Goal: pick, from 12 crystals that contain calcium, a crystal with a transverse speed of sound of 4.833 km/s within 0.100 km/s. The transverse speed of sound comes from PBEsol runs in SIESTA, one candidate at a time. The table below lists the known mean atomic mass of each candidate.

```
candidate         structure  mean atomic mass (u)
SrCaSn2O6            P4/mmm                  46.1
CaZn2SbAs              P3m1                  73.5
Ca3SnSe4              Pm-3m                  69.4
Ca3GeN                Pm-3m                  41.4
CaMg2Bi2              P-3m1                 101.3
CaSnSe2              P4/mmm                  79.2
CaB6                  Pm-3m                  15.0
CaO               rock salt                  28.0
SrCaO2               P4/nmm                  39.9
CaWO3      cubic perovskite                  54.4
CaMg2Sb2              P-3m1                  66.4
CaLiBi         half-Heusler                  85.3
```

For crystals that contain calcium, earlier results link a higher mean atomic mass to a lower transverse speed of sound in most cases, and the search follows this trend.

Starting with CaMg2Bi2, we obtain 2.086 km/s. The result falls short of the target. We move to a lower mean atomic mass and take SrCaO2 (39.9 u), which yields 4.024 km/s. To raise the value, we pick a crystal with a lower mean atomic mass, CaO at 28.0 u. It gives 4.888 km/s. This crystal satisfies the target of 4.833 km/s within the tolerance, and the search closes after three runs.